At which strain along [111] under uniaxial stress does the maximum zone-centre phonon frequency without LO shift of LaAlO3 (cubic perovskite) come to 678 cm⁻¹, within 1 cm⁻¹? We settle this by calculations with PBEsol in VASP. Calculations are available only at the following settings: -3, -1.5, 0, +1.5 and +3 %.

The search opens with a run at 0 %, which gives 680 cm⁻¹.

The value is too high, and the direction to move is not yet known, so a second run follows at +1.5 %. It yields 675 cm⁻¹.

Neither 0 % nor +1.5 % gives a result within the tolerance, although the target of 678 cm⁻¹ lies between their results. Since they are neighbouring settings, there is nothing left to try. We report 0 % as the closest, with 680 cm⁻¹, and note that a straight line between the two results reaches the target near +0.6 %.